Which of 9 crystals that contain rubidium has a minimum direct gap of 3.46 eV, within 0.10 eV? The minimum direct gap is calculated for one candidate at a time with HSEsol in VASP. The calculations start from structures relaxed with another method, PBE. The following table gives the known mean atomic mass of each candidate.

| candidate | structure | mean atomic mass (u) |
|---|---|---|
| RbKLa2Te4 | C2/m | 114.10 |
| Rb4Br3Cl | Pm-3m | 77.13 |
| CsRbHf2Cu2N4 | I-42m | 75.85 |
| Rb2TiF6 | P-3m1 | 36.98 |
| Rb2BrCl | P4mm | 71.57 |
| RbCuTe | P4/nmm | 92.20 |
| RbI | CsCl type | 106.18 |
| Rb2HfCl6 | Fm-3m | 62.46 |
| RbKLa2Se4 | C2/m | 89.78 |

Among crystals that contain rubidium, a higher mean atomic mass has in earlier results mostly gone together with a smaller minimum direct gap. The search draws on this tendency.

1. The search starts with RbCuTe. The result is 1.45 eV.
2. This is too low, so a crystal with a lower mean atomic mass comes next. It is Rb2HfCl6, with a mean atomic mass of 62.46 u, and it gives 5.41 eV.
3. The last two results define a straight line. It reaches the target at a mean atomic mass of roughly 77.10 u, so Rb4Br3Cl, at 77.13 u, is next. Its value is 5.38 eV.
4. Too high a result points to a crystal with a higher mean atomic mass. The choice is RbKLa2Se4, with 89.78 u. It yields 3.12 eV.

The search ends without a match. On the results so far and the rule that guided the search, the wanted crystal should have a mean atomic mass between 77.13 u and 89.78 u. None of the untried candidates lies in that range. The closest result was that of RbKLa2Se4, at 3.12 eV.